# Setting the biaxial strain in the (001) plane so that Cu2S (Pn-3m) has the required strain normal to the plane

Which biaxial strain in the (001) plane gives Cu2S (Pn-3m) a strain normal to the plane of 5.45 %, within 0.60 %? Runs with LDA in VASP settle this. The available settings are -3, -1.5, +1.5 and +3 %. Runs cannot be performed anywhere else.

A first calculation at −1.5 % yields 2.96 %. The value so far is too low. Since a crystal that is stretched in a plane usually gets thinner across it, the next setting to try is −3 %, which gives 5.83 %. The result agrees with the target of 5.45 % within the tolerance, so no further runs are needed.